To find which of 13 crystals that contain bismuth reached a bulk modulus of 66 GPa, within 5 GPa, candidates were calculated singly with PBEsol in VASP 6.6.1.

Below are the candidates together with their volume per atom, as found in earlier calculations.

| candidate | volume per atom (Å³) |
|---|---|
| BaCaLi2Bi2 (P-3m1) | 28.4 |
| Ba2BiAsO6 (Fm-3m) | 14.4 |
| Li2AgBi (Heusler) | 18.0 |
| Li12Bi3Sb (Pm-3m) | 18.0 |
| TaNbBi2 (Imm2) | 22.4 |
| LiPd2Bi (Heusler) | 16.8 |
| K2NbBiO6 (Fm-3m) | 13.5 |
| BiF3 (ReO3 type) | 23.0 |
| BaAgBi (P6_3/mmc) | 31.9 |
| VFeBi (half-Heusler) | 16.7 |
| BiO2 (rutile) | 15.4 |
| BaPd2Bi2 (P4/mmm) | 26.6 |
| Sc2BiSb (P4/mmm) | 25.4 |

Earlier results for crystals that contain bismuth showed that those with a larger volume per atom mostly had a lower bulk modulus, and this guided the choice.

The search began with BaPd2Bi2, which gave 59 GPa. Too low, and the search moved to a smaller volume per atom, choosing Sc2BiSb (25.4 Å³), which gave 68 GPa. This crystal met the target, and the search ended there.